### Which strain along [110] under uniaxial stress puts the minimum direct gap of Ba2SnO4 (I4/mmm) where we want it

The question is at which strain along [110] under uniaxial stress the minimum direct gap of Ba2SnO4 (I4/mmm) reaches 4.691 eV, within 0.002 eV. I answered it with r2SCANh calculations in VASP. Before these calculations, the structures had been relaxed with a different method, HSE06. The choice is limited to -1, 0, +1 and +2 %, so any answer has to be one of those.

At 0 % the result is 4.685 eV. This falls short of the target. To find out which way to move, the next run is at +2 %, and it comes out at 4.586 eV. The change went the wrong way, so the next setting is -1 %, on the other side, giving 4.691 eV. The run at -1 % gives 4.691 eV, which meets the target of 4.691 eV. In all, that was three runs.